# Finding the biaxial strain in the (001) plane that gives Si3Sn9O16 (C222) a chosen volume per atom

At which biaxial strain in the (001) plane does the volume per atom of Si3Sn9O16 (C222) come to 14.002 Å³, within 0.070 Å³? We answer this with r2SCAN calculations in the unnamed plane-wave code. The available settings are -3, -1.5, 0, +1.5 and +3 %. No others can be used.

The first run is at 0 %. It gives 14.375 Å³. The value so far is too high. We know that stretching a crystal usually gives it more volume. The next setting is therefore -1.5 %. It gives 14.048 Å³. The run at -1.5 % gives 14.048 Å³, which meets the target. In total, two runs were made.